Setting the density of InFeCo2 (Heusler) with the biaxial strain in the (001) plane: a worked example

Our task concerns InFeCo2 (Heusler). We look for the biaxial strain in the (001) plane at which its density is 8.83 g/cm³, within 0.02 g/cm³. The calculations use PBE and run in GPAW 26.7.0. Keep in mind that only a few settings are available. They are -1.5, 0, +1.5 and +3 %.

The first run is at 0 %. It gives 8.97 g/cm³. The current value is too high. Here the physics helps, since stretching a crystal usually lowers its density. The next setting is therefore +1.5 %. It gives 8.87 g/cm³. We are getting closer. To reach the target, we go further, to +3 %. This yields 8.77 g/cm³. We are left with two neighbouring settings, +1.5 % and +3 %. Their results enclose the target, 8.83 g/cm³. Still, neither is close enough. The best we have is +1.5 %, which gives 8.87 g/cm³. A linear estimate puts the target at about +2.1 %.